Using PBE0@PBE in GPAW 26.7.0, the band gap of 11 crystals of space group Pm that contain sulfur is calculated one at a time until one comes to 3.18 eV, within 0.07 eV. The crystal structures were relaxed beforehand with a different method, PBEsol.

We already know the mean atomic mass of all the candidates. They are listed here:

| candidate | mean atomic mass (u) |
|---|---|
| Zn4Se3S | 66.31 |
| La8Se3S3N4 | 83.36 |
| MgZn3S4 | 43.59 |
| Mg2Zn2Te2SeS | 68.20 |
| CdPbS2O6 | 47.97 |
| Mg8TeSeS6 | 37.09 |
| Zn4Te2SeS | 78.47 |
| CdZnS2 | 60.48 |
| Zn4SeS3 | 54.58 |
| MgZn3Te2SeS | 73.33 |
| Al2GaInS6 | 43.09 |

Among crystals of space group Pm that contain sulfur, a higher mean atomic mass has mostly gone with a smaller band gap in earlier results. That helped decide which candidate to try.

I started with MgZn3S4, which gave 4.33 eV. Too high, so the search moved to a higher mean atomic mass. The next candidate, Mg2Zn2Te2SeS with 68.20 u, gave 2.78 eV. From the two latest results, a straight line suggests a mean atomic mass of roughly 61.85 u. Among the remaining candidates, CdZnS2 is closest with 60.48 u. Its result was 3.17 eV. Since that is close enough to 3.18 eV, this crystal is the one the search was meant to find, and the search ends after three runs.